### Target volume per atom of TeSe5 (C2): scan in biaxial strain in the (010) plane

At which biaxial strain in the (010) plane does TeSe5 (C2) reach a volume per atom of 26.4 Å³, within 0.1 Å³? This is determined by calculations with SevenNet-l3i5+D3(BJ) in SevenNet. The data set contains runs at -3, -1.5, 0, +1.5 and +3 % and at no other settings.

Starting value: 26.1 Å³ at −1.5 %.

Value so far: too low. Physically, stretching a crystal usually gives it more volume. The search therefore moves to 0 %, with the result 26.4 Å³. With 26.4 Å³ at 0 %, the target of 26.4 Å³ is met after two runs.